# Screening crystals that contain selenium for a specified mean nearest-neighbour distance

Aim: to find which of 10 crystals that contain selenium has a mean nearest-neighbour distance of 2.24 Å, within 0.03 Å. The mean nearest-neighbour distance is calculated with PET-MAD-S 1.6 in UPET, one candidate at a time. The mean atomic mass of each candidate is already known and is listed below.

| candidate | structure | mean atomic mass (u) |
|---|---|---|
| TaTl3Se4 | I-43m | 139 |
| Sn2Pb2SeS3 | P4/mmm | 103 |
| Ag2SnSeS2 | Cmc2_1 | 80 |
| Ge2SeS3 | C2 | 53 |
| ZnGaAgSe3 | Cm | 80 |
| Sn3Se2S | P-3m1 | 91 |
| Zn4CdSeS4 | R3m | 58 |
| MgZnSeS | P3m1 | 50 |
| CdCu2SnSe2S2 | Pc | 73 |
| Ga2InCu3Se3S3 | P31m | 65 |

Earlier work on crystals that contain selenium shows that a higher mean atomic mass is mostly found together with a larger mean nearest-neighbour distance, and this is used to direct the search.

1. Ag2SnSeS2 is calculated first, giving a mean nearest-neighbour distance of 2.47 Å.
2. Too high. Moving to a lower mean atomic mass, the search takes Ge2SeS3, whose mean atomic mass is 53 u, and obtains 2.25 Å.

This crystal is therefore the one sought, and no further candidates are examined.